At which biaxial strain in the (001) plane does the volume per atom of Tl3GeF7 (P4/mbm) come to 16.944 Å³, within 0.030 Å³? Calculations with PET-MAD-S 1.6 in UPET 0.3.1 give the answer. Results can be looked up for the settings -1.6, -0.8, 0, +0.8 and +1.6 %, but not for any intermediate setting.

A first calculation at 0 % yields 17.084 Å³. We know that stretching a crystal usually gives it more volume. With the value too high, the next run uses -0.8 % and gives 16.948 Å³. This meets the target within the tolerance. In total the search took two runs.